## Finding the biaxial strain in the (0001) plane that gives BN (P6_3/mmc) a chosen maximum zone-centre phonon frequency without LO shift

My aim was to find the biaxial strain in the (0001) plane for which the maximum zone-centre phonon frequency without LO shift of BN (P6_3/mmc) comes to 1197 cm⁻¹ with an accuracy of 10 cm⁻¹. I did this with GFN1-xTB in tblite. My calculations are limited to the settings -2, -1, 0, +1 and +2 %.

For a starting point I chose −2 %. This gave 1379 cm⁻¹. Since I had started at one end of the range and the result was too high, I could only move in one direction. I chose 0 % next, and it gave 1255 cm⁻¹. A linear estimate from the last two runs put the target at about +0.9 %. I could not use that value exactly, so I ran +1 % instead and obtained 1196 cm⁻¹. The result is within the tolerance, which ended the search after three runs.